For Sc3TaO7 (C222_1), I searched for the biaxial strain in the (001) plane that gives an effective electron mass of 1.582 mₑ within 0.009 mₑ, using calculations with PBE in VASP. Runs were possible only at -2, -1, 0 and +1 %, so I had to choose from these values.

At 0 %, where I began, the value came out as 1.487 mₑ. The value was below the target, but with only one run I did not know in which direction to change the setting. I therefore tried -2 % next and got 1.396 mₑ. That step took me further from the target. I therefore went to the other side and calculated at +1 %, getting 1.582 mₑ. That is close enough to the target of 1.582 mₑ, and the search ended after three runs.